For Ta2Nb3WC3N3 (P31m), the density of states near the Fermi level is to reach 0.245 states/eV per atom, within 0.002 states/eV per atom. The share of Nb replaced by Mo needed for this is found with r2SCAN calculations in VASP 6.6.1. Runs are available only at 0, 33.3, 66.7 and 100 %.

A first run is made at 33.3 %. The result is 0.290 states/eV per atom. This lies above the target. To find the direction, a second run is made at 0 %. The result is 0.351 states/eV per atom.

A straight line through the last two runs reaches the target at about 58 %. The nearest setting available is 66.7 %. It gives 0.245 states/eV per atom. This lies close enough to the target of 0.245 states/eV per atom. The search stops after three runs.